Runs with PBE+U+D3(BJ) in GPAW 26.7.0 are used to find the pressure at which CuBiO2 (P3m1) reaches a minimum direct gap of 1.919 eV. A deviation of up to 0.020 eV is accepted. Before these calculations, the structures had been relaxed with PBE. Runs are possible only at 0, 4, 8 and 16 GPa.

We start at 0 GPa. The result is 1.973 eV.
The first run sat at the edge of the available settings. Its value came out too high. All remaining candidates lie on one side, and 4 GPa is next. It yields 1.920 eV.
This result meets the target. The search stops after two runs.